The task here is to find the share of Te replaced by S at which the density of Cd4TeSe3 (Cm) comes to 5.24 g/cm³, within 0.01 g/cm³. We answer it by calculation with PET-OMat-S in UPET. For this question the available settings are 0, 33.3, 66.7 and 100 %, and the answer must be drawn from among them.

The first run, at 100 %, gives 5.15 g/cm³. Because the opening run used a setting at the end of the range and fell short, every remaining candidate lies on a single side of it. We take 33.3 % next and obtain 5.31 g/cm³.

By a linear estimate from the two latest runs the target lies at about 62 %, so the next run is made at 66.7 %, the nearest setting available. It gives 5.24 g/cm³. The target of 5.24 g/cm³ is thus met within the tolerance, and the search ends.